At which biaxial strain in the (100) plane does the effective electron mass of Hf3SiO8 (Immm) come to 0.96 mₑ, to within 0.01 mₑ? This question is addressed through LAK calculations carried out in VASP. Calculations can be carried out only at the following settings: -2.25, -1.5, -0.75 and 0 %.

The initial run was made at 0 % and produced 0.88 mₑ. The starting setting was the most extreme one available. Its value fell short of the target. Settings on the far side do not exist, so the search moved the other way. With -0.75 %, the value is 0.92 mₑ. On a straight-line estimate through the last two results, the target lies at about -1.50 %. The next run was therefore made at -1.5 %, the nearest possible setting, and gave 0.96 mₑ. The search is therefore complete, having required three runs in total.